Goal: find the share of Mg replaced by Zn at which MgO (rock salt) has a band gap of 1.40 eV within 0.20 eV, using PBEsol calculations in VASP 6.6.1. Runs are possible only at 0, 25, 50, 75 and 100 %.

Starting at 25 % yields 2.20 eV. That is too high, and one run does not show which way to go, so a second run follows at 50 %. It gives 1.52 eV. The target of 1.40 eV is met within the tolerance, and the search is complete after two runs.